Finding the right biaxial strain in the (001) plane for a chosen minimum direct gap in Al6As5P (Pm)

The goal is a minimum direct gap of 0.957 eV for Al6As5P (Pm), give or take 0.030 eV. The question is what biaxial strain in the (001) plane gets there. We use PBE calculations in CP2K 2026.2 to find out. A separate method, r2SCAN, was used earlier to relax the crystal structures. Runs were possible at a fixed set of settings only. These were -4.5, -3, -1.5 and 0 %.

The search begins at 0 %, with a result of 1.512 eV. A value that is too high at an end of the range leaves just one direction to go. So the search moves to -1.5 %. This run gives 1.381 eV. The value moved toward the target but stopped short. The next run, at -3 %, gives 1.199 eV. Draw a straight line through the last two points. It reaches the target near -5.0 %. At -4.5 %, the nearest option, the result is 0.970 eV. That meets the target of 0.957 eV, so the search is over.